Search over biaxial strain in the (001) plane for a target strain normal to the plane in Ba2TiSnO6 (Fm-3m)

The task is to find the biaxial strain in the (001) plane at which the strain normal to the plane of Ba2TiSnO6 (Fm-3m) reaches 0.693 %, within 0.100 %, using PET-OMat-S+D3(BJ) calculations in UPET. Runs are possible at -2, -1, +1 and +2 % only, so the answer has to be one of these settings.

The first run, at -2 %, gives 1.498 %. So far the result is too high, and because a crystal that is stretched in a plane usually gets thinner across it, the search moves to +1 %. There the calculation gives -0.687 %. Drawing a straight line through the last two results puts the target at about -0.9 %. Of the available settings, -1 % is nearest, and it gives 0.730 %. Here the target of 0.693 % is met within the tolerance, after three runs in total.

In the table below, the runs described so far are listed in the order in which they were carried out.

```
strain (%)	normal strain (%)
-2	1.498
1	-0.687
-1	0.730
```